Selecting from crystals of two elements by target band gap

One candidate at a time, the band gap of 10 crystals of two elements is calculated with PBEsol in PySCF until one comes to 6.348 eV within 0.100 eV. Before the calculations, the structures were relaxed using HSE06. The mean atomic mass of each candidate is already known and is listed below.

| candidate | mean atomic mass (u) |
|---|---|
| GeTe (R3m) | 100.11 |
| CdTe (wurtzite) | 120.00 |
| SiN (Pnnm) | 21.05 |
| ZrO2 (P4_2/nmc) | 41.07 |
| CN (Pnnm) | 13.01 |
| SnO2 (P4_2/nmc) | 50.24 |
| SiO2 (P4_12_12) | 20.03 |
| ScN (rock salt) | 29.48 |
| RuSi (P2_13) | 64.58 |
| ZnTe (wurtzite) | 96.49 |

In crystals of two elements, as earlier results show, a smaller band gap mostly accompanies a higher mean atomic mass. The search uses this as a guide. Candidate one is GeTe: 0.453 eV. Too low, so the search moves to a lower mean atomic mass and takes SiO2, with 20.03 u. The result is 6.333 eV. The search ends with this crystal, which meets the target after two runs.